At which share of Ge replaced by Si does Ge3Sn3N8 (Imm2) reach a band gap of 1.032 eV, within 0.050 eV? We answer this with HLE16 calculations in VASP. Before these calculations, the crystal structures were relaxed with HSE06. We can run at 0, 33.3, 66.7 and 100 % only.

A first run at 66.7 % returns 1.564 eV. Too high so far. To find the right direction, a second run at 100 % is made, giving 1.899 eV. Next, a linear estimate: about 14 %. The nearest available setting is 0 %, and it gives 0.805 eV. From a straight line through the two latest results, the target should lie near 21 %. The closest setting, 33.3 %, gives 0.998 eV. Since this falls within the tolerance, no further run is needed.